Which of the crystals that contain carbon has the wanted formation energy

Among 10 crystals that contain carbon, the aim is one with a formation energy of 0.2336 eV/atom, within 0.0300 eV/atom. Candidates are calculated one after another with PET-OMAD-S in UPET 0.3.1.

Below is the volume per atom of each candidate, taken from earlier calculations.

```
candidate	structure	volume per atom (Å³)
NbSi5Ge3C3	P3m1	15.5
HfSi2Ge2C	Cm	17.6
ScInHgC2	P-4m2	17.4
Si7Ge3C4	Cm	14.0
Ta4BC	I422	13.0
Si7PbC8	F-43m	11.2
SrC2	I4/mmm	18.4
SiC	wurtzite	10.4
TiNb2CN2	Pm	11.1
Si3C	R3m	14.5
```

For crystals that contain carbon, earlier results show a higher formation energy mostly in those with a larger volume per atom. The search follows this. I started with Si7Ge3C4. Its formation energy comes out as 0.1360 eV/atom. Too low. I moved to a larger volume per atom with Si3C (14.5 Å³), which gives 0.2372 eV/atom. That meets the target of 0.2336 eV/atom, and the search stops after two runs.